The question addressed here is at which strain along [1-100] under uniaxial stress the minimum direct gap of MgCd2Te2Se (P3m1) reaches 0.605 eV, within 0.006 eV, and calculations with GPAW 26.7.0 at the LDA level are used to answer it. Before these calculations, all structures were relaxed using PBEsol. Only the settings -2.4, -1.6, -0.8 and 0 % are accessible to the calculations, which restricts the comparison to these points.

At 0 %, the initial calculation yields 0.680 eV. A value that is too high at the very end of the range leaves only the settings on one side to be tried, and the search accordingly moved to -1.6 %, where the result was 0.607 eV. The search is complete after two runs: -1.6 % gives 0.607 eV, which meets the target.